Finding the strain along [001] under uniaxial stress that gives Al3Ni2Cu (P4mm) a chosen volume per atom

Using PBEsol in GPAW 26.7.0, we look for the strain along [001] under uniaxial stress that brings the volume per atom of Al3Ni2Cu (P4mm) to 12.42 Å³, within 0.01 Å³. We restrict the search to 0, +0.8, +1.6 and +2.4 %, since these are the only settings at which a run is possible.

Our first setting is 0 %. It gives 12.39 Å³.

The last value is too low, and stretching a crystal usually gives it more volume. So we step to +0.8 %, where the calculation returns 12.42 Å³. With this value inside the tolerance, the search is complete after two runs.